Using HSE06@PBE in GPAW, I calculated the band gap for one candidate at a time, to find which of 13 crystals of two elements reaches 4.14 eV within 0.30 eV. Before these calculations, the structures were relaxed with LDA. Each candidate's mean atomic mass, known in advance, is given below:

| candidate | mean atomic mass (u) |
|---|---|
| SiO2 (C222_1) | 20.03 |
| Hf3N4 (Fd-3m) | 84.50 |
| AlN (Pa-3) | 20.49 |
| CdSe (wurtzite) | 95.69 |
| Nb2O5 (I4/mmm) | 37.97 |
| Al2O3 (R-3) | 20.39 |
| BN (zinc blende) | 12.41 |
| MoSn2 (P6_222) | 111.12 |
| SiGe4 (C2/m) | 63.72 |
| NaF (rock salt) | 20.99 |
| SiO2 (P6_422) | 20.03 |
| Ta2O5 (I4/mmm) | 63.13 |
| HfO2 (fluorite) | 70.16 |

For crystals of two elements, earlier results indicate that the band gap is mostly smaller where the mean atomic mass is higher. The choice of candidates followed this.

The first calculation, for Al2O3, gave 8.04 eV.

As the value was too high, I moved to HfO2, whose mean atomic mass of 70.16 u is higher. It gave 5.69 eV.

Joining the last two results by a straight line suggests a mean atomic mass of about 102.99 u. I took CdSe (95.69 u), the nearest of those left, and obtained 1.53 eV.

A straight line through the last two results puts the target at a mean atomic mass of about 79.67 u. Of the candidates left, Hf3N4 comes nearest, at 84.50 u, and it gave 1.97 eV.

I regret that the search ended without finding a crystal that meets the requirement. By the rule that guided it and by the results obtained, the mean atomic mass of the wanted crystal should fall between 70.16 u and 84.50 u. No untried candidate lies in that interval. Of all the crystals computed, HfO2 came closest, with 5.69 eV.